A lattice parameter a of 6.1335 Å, within 0.0400 Å, was sought for Li2S (antifluorite) by varying the share of Li replaced by Na. All runs were performed with PBEsol in GPAW. Results can be obtained at 0, 16.7, 50, 83.3 and 100 %, and at no other settings.

The first run, at 100 %, gave 6.5010 Å.

Since the first run, at the outermost setting, gave too high a value, only one direction was left open. Accordingly, 50 % was examined next, and 6.1600 Å was obtained.

As this falls within the tolerance, no further settings were examined.